The biaxial strain in the (0001) plane required for a target strain normal to the plane in InAlN2 (P3m1)

The aim was to find the biaxial strain in the (0001) plane for which the strain normal to the plane of InAlN2 (P3m1) equals -0.84 % within 0.08 %. All runs used LDA in CP2K. Calculations are available only at the following settings: -1.5, -0.75, +0.75 and +1.5 %.

At -1.5 %, the calculation gives 0.83 %. Because a crystal that is stretched in a plane usually gets thinner across it, a value that is too high indicates on which side the target lies. The next run was therefore made at +0.75 % and yielded -0.42 %. The straight line through the last two points meets the target at roughly +1.51 %. We therefore ran +1.5 %, the nearest available setting, and obtained -0.85 %. This lies within the tolerance of the target value, and the search therefore stops here.

All of the calculations discussed in this section are listed below in the order of execution.

| strain (%) | normal strain (%) |
|---|---|
| -1.5 | 0.83 |
| 0.75 | -0.42 |
| 1.5 | -0.85 |